PBE calculations in VASP 6.6.1 locate the biaxial strain in the (0001) plane that gives CoRh (R-3m) a volume per atom of 12.2 Å³, within 0.1 Å³. We can run calculations only at -3, -1.5, 0, +1.5 and +3 %.

We start at +1.5 % and obtain 13.1 Å³.

The current result is too high, and stretching a crystal usually gives it more volume. The search therefore tries 0 % next and obtains 12.8 Å³.

The straight line through the two latest runs hits the target at about -3.0 %. We take -3 %, the nearest setting, and obtain 12.2 Å³.

This is close enough to 12.2 Å³ to meet the tolerance, so no further runs follow.